Screening crystals that contain aluminium for a chosen value of minimum direct gap

Among 11 crystals that contain aluminium, I searched for one with a minimum direct gap of 0.7 eV, to within 0.1 eV, calculating candidates one by one with MS2 in VASP. Before these calculations I relaxed the structures with PBEsol. The candidates and their mean atomic masses, which are already known:

| candidate | mean atomic mass (u) |
|---|---|
| Al2GaInN4 (R3m) | 37 |
| NbAlO4 (P-4m2) | 31 |
| AlBP2 (P3m1) | 25 |
| Al2InSb2As (P3m1) | 81 |
| AlGaIn6As8 (Pm) | 87 |
| AlGa3SbAs3 (Pm) | 73 |
| AlGaInP3 (P3m1) | 51 |
| Al3GaB2N6 (P1) | 21 |
| YAl5N6 (P2/m) | 26 |
| AlInO3 (R3c) | 38 |
| Ba2TaAlO6 (P4/mmm) | 58 |

For crystals that contain aluminium, earlier results suggest that the minimum direct gap is mostly smaller when the mean atomic mass is higher. I pick the next candidate with this in mind. For AlBP2, the first candidate, I get 1.8 eV. Too high, so I move to a higher mean atomic mass and pick AlGaInP3 (51 u). The result is 1.6 eV. That is too high, so I take a crystal with a higher mean atomic mass: AlGa3SbAs3, with 73 u. It gives 0.7 eV. That matches the target of 0.7 eV, so the search ends here after three runs.